At which strain along [110] under uniaxial stress does the volume per atom of SiGeSn2 (P-4m2) come to 27.885 Å³, within 0.006 Å³? Calculations with GFN1-xTB in tblite answer this. The data set covers -1, -0.5, 0, +0.5 and +1 % and no intermediate settings.

First, at 0 %: 27.945 Å³. The value so far is too high. Since stretching a crystal usually gives it more volume, the next run uses −0.5 %, which gives 27.913 Å³.

By a linear estimate from the last two runs, the target lies at about −0.94 %. Running at −1 %, the nearest available setting, gives 27.887 Å³. This is within the tolerance, so the search ends here.